### Screening crystals with the wurtzite structure by minimum optical phonon frequency

We look for a minimum optical phonon frequency of 19.8 cm⁻¹, within 3.0 cm⁻¹, among 10 crystals with the wurtzite structure, calculating one candidate at a time with PBE in GPAW. The table below lists the bulk modulus of every candidate, taken from earlier calculations.

```
candidate,bulk modulus (GPa)
GaSb,46.0
BeTe,56.8
HgTe,34.2
InP,60.6
InN,124.1
HgS,50.2
MgS,55.8
AlP,82.7
AlAs,67.4
GaAs,61.2
```

For crystals with the wurtzite structure, earlier results suggest that the minimum optical phonon frequency is mostly higher when the bulk modulus is higher. We let this guide the search.

1. First comes AlAs: 70.6 cm⁻¹.
2. To come down, we choose HgTe, whose bulk modulus is lower, at 34.2 GPa. Its result is 19.3 cm⁻¹.

That matches 19.8 cm⁻¹ closely enough, and we have found our crystal.